Search for a given effective electron mass among crystals of four elements

The target is an effective electron mass of 0.422 mₑ, within 0.020 mₑ, among 12 crystals of four elements. Each candidate is calculated in turn with r2SCAN, using GPAW.

Each candidate's band gap, taken from earlier calculations, is shown in the following table.

| candidate | structure | band gap (eV) |
|---|---|---|
| NaLaSi2O6 | P4/mmm | 4.108 |
| AlInSbP | P-4m2 | 0.571 |
| NaLiSiH6 | F-43m | 2.131 |
| SiGe2SnO8 | C2/c | 2.672 |
| Zn2CdHgTe4 | Cm | 0.854 |
| HfAl2PbO6 | R32 | 2.783 |
| ZrHf2GeO8 | Pmm2 | 4.434 |
| Mg3CdSeS3 | Amm2 | 2.536 |
| KTlPb2I6 | C2/m | 2.604 |
| LuYAl2O6 | P2_1/c | 3.598 |
| K2CdSiS4 | I-42m | 1.897 |
| ZnSnPbCl6 | P312 | 1.944 |

Among crystals of four elements, a larger band gap has mostly gone with a larger effective electron mass in earlier results, and the search uses this to choose.

1. A first calculation, for Zn2CdHgTe4, yields 0.076 mₑ.
2. Since the result falls short of the target, Mg3CdSeS3 follows, its band gap being larger at 2.536 eV. The result is 0.233 mₑ.
3. With the result too low, LuYAl2O6 is chosen for its larger band gap of 3.598 eV. It returns 0.421 mₑ.

This crystal matches the target of 0.422 mₑ and is the one that was looked for. The search ends after three runs.